# Solution: the biaxial strain in its plane needed for a given band gap of ZrSnN2Cl2 (single layer)

We look for the biaxial strain in its plane that brings the band gap of ZrSnN2Cl2 (single layer) to 2.663 eV, allowing a deviation of 0.004 eV. Each run uses HSE06@PBE in GPAW. The structures used here come from an earlier relaxation with PBEsol. Calculations can only be carried out at the following settings: -2, -1, 0, +1 and +2 %.

The first run, at 0 %, gives 2.639 eV.

This is too low, and a single run does not show which way to go, so a second run is made at +2 %. It gives 2.598 eV.

From a straight line through the two latest points, the target should be near -1.2 %. At -1 %, the nearest possible setting, we get 2.662 eV.

Since this value lies within the tolerance, no further run is needed.